# Young's modulus across a set of crystals of three elements

We search 10 crystals of three elements for a Young's modulus of 243.9 GPa, within 8.0 GPa, calculating one candidate at a time with PBE in the unnamed code. The following table gives each candidate with its volume per atom, taken from earlier calculations.

```
candidate  structure  volume per atom (Å³)
Ga2CdO4       spinel                  11.9
Ge2Sn3O10       Cmmm                  11.4
TiNbO4       P-42_1m                  11.4
Na3LiO2         Ibam                  15.2
MgCo2O4       spinel                   9.7
ScHfN2        P4/nmm                  11.6
Ca3Mg3N4        P2/m                  16.2
Sn4Se5S3          Cm                  26.8
In2HgS4        P-42m                  27.0
Cu6PtAs        Fm-3m                  13.1
```

For crystals of three elements, earlier results indicate that the Young's modulus is mostly lower where the volume per atom is larger. The choice of candidates follows this.

1. A first calculation for Ca3Mg3N4 gives 102.2 GPa.
2. Being below the target, this calls for a smaller volume per atom. Ge2Sn3O10, at 11.4 Å³, gives 242.2 GPa.

At 242.2 GPa, the result for Ge2Sn3O10 satisfies the target of 243.9 GPa. In total, two runs were made.